Looking through crystals that contain strontium for a set effective electron mass

Here are 10 crystals that contain strontium. We want one whose effective electron mass comes to 0.345 mₑ, within 0.020 mₑ. Candidates are calculated one after another with r2SCAN+D3(BJ)-ATM in the unnamed plane-wave code.

For each candidate, the minimum direct gap comes from earlier calculations. They are listed below.

```
candidate           minimum direct gap (eV)
SrCdSn2P4 (I-4)                        0.53
SrAlGaSe4 (P4/nbm)                     2.62
SrMgO2 (P4/mmm)                        2.74
Sr2HfSiO6 (Fm-3m)                      4.93
SrCaZr2O6 (Cmmm)                       3.92
Sr2ScNbO6 (Fm-3m)                      3.29
SrCaTi2O6 (Cmmm)                       2.60
Sr2HfGeO6 (Fm-3m)                      5.39
SrCa2As2 (P-3m1)                       2.30
Sr2HfSnO6 (Fm-3m)                      4.93
```

Among crystals that contain strontium, a larger minimum direct gap usually goes with a larger effective electron mass. The search uses this as a guide.

First up is SrCaZr2O6, with a result of 0.552 mₑ.

This is above the target. A candidate with a smaller minimum direct gap should help, and SrAlGaSe4 has one, at 2.62 eV. Its result is 0.327 mₑ.

This crystal matches 0.345 mₑ closely enough. The search is over.